For CS2 (rutile), the pressure is to be found at which the lattice parameter c equals 6.29 Å within 0.04 Å. Runs are made with HSE06+D3 in VASP 6.6.1. Calculations are available only at the settings 0, 1.5, 3 and 4.5 GPa.

The search is begun at 1.5 GPa, where 5.82 Å is found. Because pressure usually shortens the lattice parameters, a value that is too low indicates on which side the search should continue. Accordingly, 0 GPa is tried next, and 6.28 Å is obtained. The tolerance is met, and no further runs are needed. In all, two runs were made.